**Finding the biaxial strain in the (0001) plane for a set volume per atom in TaNbVN3 (P3m1)**

Here, SevenNet-0 calculations in SevenNet 0.13.0 locate the biaxial strain in the (0001) plane that gives TaNbVN3 (P3m1) a volume per atom of 10.920 Å³ to within 0.030 Å³. Runs are possible at 0, +1.2, +2.4 and +3.6 % only.

A first run at 0 % returns 10.524 Å³. The current value is too low. It is known that stretching a crystal usually gives it more volume. This points the search to +1.2 %, and the run there gives 10.714 Å³. A straight line through the last two runs reaches the target at about +2.5 %. The nearest available setting is +2.4 %, and it gives 10.900 Å³. This lies within the tolerance, so the search stops here.